# Finding the strain along [1-100] under uniaxial stress that gives Pd3P2S8 (P-3m1) a chosen volume per atom

We want to know at which strain along [1-100] under uniaxial stress the volume per atom of Pd3P2S8 (P-3m1) reaches 22.605 Å³, within 0.040 Å³. We answer this with PET-MAD-S 1.6+D3(BJ) calculations in UPET 0.3.1. Runs are available at -3, -1.5, 0, +1.5 and +3 % and at no other settings.

At +3 %, the starting point, the calculation yields 23.273 Å³. The value obtained so far is too high. Since stretching a crystal usually gives it more volume, the next run uses +1.5 %, which gives 23.046 Å³.

From the last two results, a linear estimate places the target at roughly −1.4 %. The run at −1.5 %, the nearest available setting, yields 22.594 Å³. The result is close enough to the target of 22.605 Å³, and no further runs are needed.